Finding the pressure that gives ZrHfO4 (P-4m2) a set static permittivity

The task: find the pressure that gives ZrHfO4 (P-4m2) a static permittivity of 32, within 1. We calculate with PBEsol in VASP. We can run the calculation only at 0, 2.5, 5 and 10 GPa.

The first run, at 0 GPa, gives 55. The first run used a setting at one end of the range and gave a value that is too high. Only settings on one side remain. The next run therefore uses 2.5 GPa, which gives 46. The last two runs give a linear estimate of about 6.4 GPa. We choose 5 GPa, the closest setting, and find 40. A straight line through the last two runs reaches the target at about 8.3 GPa. The nearest available setting is 10 GPa. It gives 32. The result is within the tolerance, so no further run is needed.